I searched 9 crystals that contain copper for a mean nearest-neighbour distance of 2.5761 Å, allowing 0.0100 Å either way, calculating one candidate at a time with PBEsol in the unnamed plane-wave code.

Each candidate is listed below with its mean atomic mass, known in advance.

| candidate | mean atomic mass (u) |
|---|---|
| Cu2Sn (I4/mmm) | 81.93 |
| Ga2Cu3 (R-3m) | 66.02 |
| Cu5Au5Sn2 (P2) | 128.33 |
| Cu2HgSiSe3S (Cm) | 78.09 |
| Al5FeCu4 (P4/mmm) | 44.49 |
| Ni2Cu3AgSn2 (Pm) | 81.66 |
| Al4Co2CuRu (I4/mmm) | 48.80 |
| Al2Cu2SeS3 (C2) | 44.53 |
| In2Ni4CuAg (Pm) | 79.48 |

The choice of candidates follows earlier results for crystals that contain copper: there, those whose mean atomic mass is higher mostly have a mean nearest-neighbour distance that is larger as well.

I started with Cu2Sn, whose mean nearest-neighbour distance came out as 2.6029 Å.

The value lies above the target, so I went on to Cu2HgSiSe3S, whose mean atomic mass is lower (78.09 u). It gave 2.2943 Å.

Since the result was too low, the next candidate needed a higher mean atomic mass. I chose Ni2Cu3AgSn2, with 81.66 u, and got 2.5823 Å.

That matches the target of 2.5761 Å within the tolerance, which makes this crystal the one sought. The search took three runs.